This section looks for a work function of 2.850 eV, within 0.050 eV, among 12 films with (110) faces. We compute the work function of each candidate separately, with PBEsol in GPAW 26.7.0.

For each candidate, the mean nearest-neighbour distance is known from earlier work. The table collects these results.

| candidate | crystal structure | film | mean nearest-neighbour distance (Å) |
|---|---|---|---|
| MnZn2Au(110) | P4/mmm | 3.9 Å | 2.6352 |
| AlSb(110) | zinc blende | 6.5 Å | 2.6609 |
| MnNi(110) | CsCl type | 10.1 Å | 2.4451 |
| Li2TlCd(110) | F-43m | 7.1 Å | 2.8659 |
| MnCo2Si(110) | Heusler | 7.9 Å | 2.3569 |
| Al4Cu(110) | Immm | 9.0 Å | 2.6808 |
| CoMoSi(110) | half-Heusler | 5.8 Å | 2.3115 |
| TaC(110) | rock salt | 6.3 Å | 2.1270 |
| KHg2(110) | – | 11 Å, Hg at the surface | 3.1581 |
| TiTaSi2Ge2(110) | F222 | 8.4 Å | 2.5416 |
| MgCuBi(110) | half-Heusler | 4.5 Å | 2.6004 |
| AlFeCo2(110) | Heusler | 6.0 Å | 2.4032 |

Among films with (110) faces, earlier results link a larger mean nearest-neighbour distance to a smaller work function in most cases. This guides the search.

AlSb(110) is calculated first. It gives 4.981 eV. Since the result is too high, KHg2(110) comes next. Its mean nearest-neighbour distance of 3.1581 Å is larger. The calculation gives 2.849 eV. The crystal matches the target within the tolerance. The search ends.